## Pressure required for a target volume per atom in ZrHfN (Cmmm)

For ZrHfN (Cmmm), the pressure is sought at which the volume per atom equals 14.8 Å³ to within 0.1 Å³. The runs are done with MACE-MPA-0 in MACE 0.3.16. The available settings are limited to 0, 4, 8 and 16 GPa.

The first run, at 0 GPa, gives 15.9 Å³. So far the value was too high. The next setting, 4 GPa, lies on the side indicated by the fact that pressure lowers the volume per atom. Its result was 15.6 Å³.

A straight line through the last two runs reaches the target at about 14.7 GPa. The nearest available setting, 16 GPa, gives 14.8 Å³. This is within the tolerance. The search ends after three runs.